This search targets a volume per atom of 20.22 Å³ (within 0.02 Å³) for MoTeS (R3m), varying the strain along [1-100] under uniaxial stress. All runs use PET-OMat-S+D3(BJ) in UPET. Runs can be performed at -1, 0, +1 and +2 %, but not at any intermediate setting.

Our first run is at 0 % and gives 20.10 Å³. So far the value is too low. We know that stretching a crystal usually gives it more volume, so the search continues with +2 % and obtains 20.30 Å³.

A straight line through the last two runs reaches the target at about +1.2 %. The nearest available setting, +1 %, gives 20.21 Å³. This matches the target of 20.22 Å³ within the tolerance, so the search ends.